We want to find the biaxial strain in the (111) plane that brings the mean nearest-neighbour distance of PtMo3 (Pm-3n) to 2.5715 Å, give or take 0.0009 Å, using PET-MAD-S 1.6 in UPET. Runs can be done at -1, 0, +1 and +2 %, but not at any setting in between or beyond.

At 0 %, the first result is 2.5671 Å. The value we have is too low, and we know that stretching a crystal usually moves its atoms apart. That points us to +1 %. This run gives 2.5718 Å. This lies within the tolerance, and we stop here after two runs. Exactly 2.5715 Å would correspond to about +0.94 %, interpolating between the runs.